### Strain along [001] under uniaxial stress required for a target volume per atom of Si3Ge4Sn (P-4m2)

Calculations with PET-MAD-S 1.6 in UPET determine the strain along [001] under uniaxial stress at which the volume per atom of Si3Ge4Sn (P-4m2) comes to 22.956 Å³, within 0.010 Å³. Calculations are available only at -1.6, -0.8, 0, +0.8 and +1.6 %.

The first run, at 0 %, gives 23.081 Å³. The current value is too high. It is known that stretching a crystal usually gives it more volume, so the search moves to -1.6 % and obtains 22.952 Å³.

The target 22.956 Å³ is met within the tolerance, which ends the search after two runs. Interpolated between runs, 22.956 Å³ corresponds to about -1.550 %.